# Identifying a crystal with a target formation energy among crystals that contain gallium

We sought, among 11 crystals that contain gallium, a crystal with a formation energy of -0.5194 eV/atom to within 0.0300 eV/atom. Candidates were calculated one after another with LDA using CP2K. For each candidate, the volume per atom is already available from earlier calculations and is given in the table below.

| candidate | structure | volume per atom (Å³) |
|---|---|---|
| Al2GaIn3P6 | P3m1 | 22.36 |
| Sc2GaInO6 | R-3 | 11.11 |
| Ga2AsP | R3m | 20.93 |
| Zn3GaNi3Sb | Amm2 | 13.15 |
| MgGaIn2 | I-4m2 | 21.72 |
| AlGa4As3P2 | Cm | 21.21 |
| Al2GaInP4 | I-42m | 21.01 |
| GaAlSb2 | Pmn2_1 | 28.07 |
| AlGaIn3As3P2 | Cm | 24.23 |
| GaInBiAs | Pmm2 | 28.99 |
| YMgGaSnN4 | Pm | 13.85 |

Earlier results for crystals that contain gallium show that those with a larger volume per atom mostly have a higher formation energy. This trend was used to guide the choice among the candidates.

1. The first candidate, Sc2GaInO6, gives a formation energy of -2.9072 eV/atom.
2. Since the result is too low, GaInBiAs, whose volume per atom is larger at 28.99 Å³, was calculated next, giving -0.0691 eV/atom.
3. Linear estimation from the two most recent results points to a volume per atom of about 26.15 Å³. Among the remaining crystals, AlGaIn3As3P2, with 24.23 Å³, is closest and gave -0.2953 eV/atom.
4. Fitting a straight line to the last two points, the target corresponds to a volume per atom near 19.51 Å³. Ga2AsP, at 20.93 Å³, is the nearest candidate left and yields -0.3693 eV/atom.
5. A straight line through the two most recent results meets the target at a volume per atom near 14.24 Å³. The nearest remaining candidate, YMgGaSnN4 with 13.85 Å³, gives -0.8807 eV/atom.

The search concluded without a match. On the basis of the results obtained and the rule that guided the selection, the desired crystal should have a volume per atom between 13.85 Å³ and 20.93 Å³, but none of the untried candidates falls within this interval. The closest result was that of Ga2AsP, at -0.3693 eV/atom.